We ask at which biaxial strain in the (0001) plane the in-plane stress of SnS2 (CdI2 type) reaches -0.692 GPa, within 0.100 GPa, and answer this with PBE+D3(BJ) calculations in VASP 6.6.1. It should be kept in mind that the calculations were restricted to -1, -0.5, +0.5 and +1 %.

The search opens with a run at +1 %, which gives 1.410 GPa.

The current value is too high, and the physics offers a clear guide here: more stretching needs more tensile stress. Following this, the search turns to +0.5 %, where the value is 0.724 GPa.

A linear estimate from the last two results places the target near -0.53 %. We therefore run at -0.5 %, the closest available setting, and obtain -0.745 GPa.

That result is close enough to the target, so no further runs are needed. In total the search took three runs.

The runs discussed so far are gathered below, arranged in the sequence in which they were performed.

| strain (%) | in-plane stress (GPa) |
|---|---|
| 1 | 1.410 |
| 0.5 | 0.724 |
| -0.5 | -0.745 |